This section concerns the pressure needed for the maximum zone-centre phonon frequency without LO shift of ZrSe2 (CdI2 type) to reach 253 cm⁻¹, within a tolerance of 2 cm⁻¹. I ran PBE+D3(BJ) calculations in VASP at successive settings. Calculations can be carried out only at the following settings: 0, 1.5, 3 and 4.5 GPa.

My first run used 0 GPa and gave a value of 248 cm⁻¹.

My first run, at an end of the range of settings, fell short of the target. With every remaining setting on one side of it, I continued with 1.5 GPa and obtained 256 cm⁻¹. For the adjacent settings 0 GPa and 1.5 GPa, the results enclose 253 cm⁻¹ but remain outside the tolerance. I found the closest agreement for 1.5 GPa, with 256 cm⁻¹. Linear interpolation between 0 GPa and 1.5 GPa suggests that the target corresponds to about 0.9 GPa.